Finding a target mean nearest-neighbour distance among crystals of space group Pa-3

The goal here is to find, among 8 crystals of space group Pa-3, one with a mean nearest-neighbour distance of 2.79 Å, within 0.01 Å. Candidates were calculated one after another with PBE+D3(BJ) in GPAW.

Below are the candidates with their mean atomic mass, a property known in advance.

| candidate | mean atomic mass (u) |
|---|---|
| FeSe2 | 71 |
| HfSe2 | 112 |
| RuS2 | 55 |
| PtAs2 | 115 |
| SnSe2 | 92 |
| ZrSe2 | 83 |
| SiSe2 | 62 |
| TaTe2 | 145 |

Earlier data on crystals of space group Pa-3 point the way here. Those with a higher mean atomic mass mostly show a larger mean nearest-neighbour distance.

A first calculation for SiSe2 yields a mean nearest-neighbour distance of 2.50 Å. That is too low, so a crystal with a higher mean atomic mass comes next: HfSe2, with a mean atomic mass of 112 u. It gives 2.68 Å. Drawing a straight line through the two most recent results gives a mean atomic mass of roughly 143 u. Among those left, TaTe2 (145 u) is nearest, and its result is 2.79 Å. This crystal meets the target of 2.79 Å and is the one we wanted. The search took three runs.